Tuning the mean nearest-neighbour distance of Al2O3 (R-3c) by biaxial strain in the (11-20) plane

This search concerned the biaxial strain in the (11-20) plane needed for Al2O3 (R-3c) to reach a mean nearest-neighbour distance of 1.863 Å, within 0.001 Å. The mean nearest-neighbour distance was calculated with PBEsol, using the unnamed plane-wave code. The calculations were restricted to the settings -0.75, 0, +0.75 and +1.5 %, and no other values were accessible.

The search began at -0.75 %, which gave 1.852 Å.

The value so far was too low. Since stretching a crystal usually moves its atoms apart, the next run used +0.75 %, which gave 1.863 Å. This met the target within the tolerance, which concluded the search.